Pressure needed for a chosen density in LiZnN (half-Heusler)

Question: at which pressure does the density of LiZnN (half-Heusler) come to 5.132 g/cm³, within 0.020 g/cm³? I answer it with r2SCAN calculations in VASP. The available settings are 0, 5, 10 and 15 GPa, and nothing in between.

Starting point 0 GPa. Result: 4.958 g/cm³. So far the result is too low. I know that pressure raises the density. That points to 5 GPa, and there I got 5.140 g/cm³. That is within the tolerance, so I stop here.